Crystals of space group R3m: selection by band gap

This section searches 13 crystals of space group R3m for one with a band gap of 1.863 eV to within 0.100 eV, calculating the band gap of each candidate in turn with HSE06+D3 in VASP. Earlier calculations give the following values of the volume per atom for the candidates.

| candidate | volume per atom (Å³) |
|---|---|
| CSO | 22.9 |
| In8SeS7 | 27.5 |
| InSe | 30.1 |
| InBiSe3 | 27.3 |
| In8Se7S | 29.9 |
| WS2 | 18.0 |
| Mo4Se7S | 19.9 |
| Sb2TeSe2 | 28.5 |
| MoH3F3 | 8.3 |
| MoS2 | 17.6 |
| MoSe2 | 20.1 |
| InTe | 36.4 |
| AuCN | 20.7 |

For crystals of space group R3m, earlier results indicate that the band gap is mostly smaller when the volume per atom is larger. This is used to select candidates.

1. InSe is taken first. Result: 1.217 eV.
2. The value is below the target. The next candidate, InBiSe3, has a smaller volume per atom (27.3 Å³) and gives 1.319 eV.
3. Since the result falls short of the target, the search turns to CSO, whose volume per atom is smaller, at 22.9 Å³. Its result is 6.185 eV.

Search ended without a match. From the results obtained and the search rule, the wanted crystal should have a volume per atom between 22.9 Å³ and 27.3 Å³. No untried candidate falls in this interval. Closest result: InBiSe3, with 1.319 eV.